Using LDA in SIESTA 5.4.2, the density of states at the Fermi level is calculated for candidates from a set of 9 crystals that contain carbon, one after another, until one reaches 0.045 states/eV per atom within 0.010 states/eV per atom. For each candidate, the volume per atom has already been calculated. These values are given in the table that follows.

| candidate | structure | volume per atom (Å³) |
|---|---|---|
| ZrWC2 | P4/mmm | 11.1 |
| MgCoNi2C | P4/mmm | 10.4 |
| Si3C | P-4m2 | 14.5 |
| Si4Ge3C | P-43m | 17.8 |
| Si2GeC | R3m | 14.7 |
| Ge3Sn4C | P-43m | 24.8 |
| ZrTaC2 | P4/mmm | 11.5 |
| VPbCO | P3m1 | 15.2 |
| Ta2C | CdI2 type | 13.4 |

Among crystals that contain carbon, a larger volume per atom has mostly gone with a lower density of states at the Fermi level in earlier results, and the search makes use of this.

1. For the first candidate, ZrTaC2, the calculated density of states at the Fermi level is 0.280 states/eV per atom.
2. The result lies above the target, so the search turns to Si4Ge3C, whose volume per atom of 17.8 Å³ is larger. Its calculated value is 0.041 states/eV per atom.

This crystal meets the target of 0.045 states/eV per atom within the tolerance, and the search ends after two runs.